Which of 11 crystals that contain phosphorus has an effective hole mass of 0.30 mₑ, within 0.01 mₑ? The effective hole mass is calculated with GLLB-SC in GPAW for one candidate at a time. Structural relaxation preceded these calculations and was performed with PBEsol.

The band gap of the candidates, as obtained in earlier calculations, is summarised in the following table.

| candidate | structure | band gap (eV) |
|---|---|---|
| GaBP2 | P-4m2 | 0.68 |
| GaIn4AsP4 | Cm | 1.16 |
| Ga3As2P | Pmm2 | 1.58 |
| CaCd2P2 | P-3m1 | 1.92 |
| Ga8SbAs6P | Pmm2 | 0.85 |
| GaAlP2 | P-4m2 | 2.64 |
| AlGaAsP | Pc | 2.04 |
| LiZnPO4 | I-4 | 7.44 |
| In3BP4 | P-43m | 1.02 |
| CaZn2P2 | P-3m1 | 1.59 |
| Zn2Sn2AsP3 | C2 | 1.28 |

The choice of candidates is guided by earlier results for crystals that contain phosphorus, in which a larger band gap mostly coincides with a larger effective hole mass.

The first candidate is LiZnPO4, with an effective hole mass of 3.51 mₑ. The result lies above the target. The search therefore moves to Zn2Sn2AsP3, whose band gap is smaller at 1.28 eV, and obtains 0.19 mₑ. From a linear estimate, the target corresponds to a band gap of about 1.48 eV. The search continues with Ga3As2P, whose band gap of 1.58 eV is nearest, and obtains 0.16 mₑ. With Ga3As2P, the result moved away from the target. The band gap is therefore not all that counts, and further candidates are needed. To raise the value, the next candidate is CaCd2P2, with a larger band gap of 1.92 eV. Its result is 0.24 mₑ. This result is too low, so the next candidate has a larger band gap: AlGaAsP, with 2.04 eV. It gives 0.30 mₑ. This crystal fulfils the condition, which concludes the search.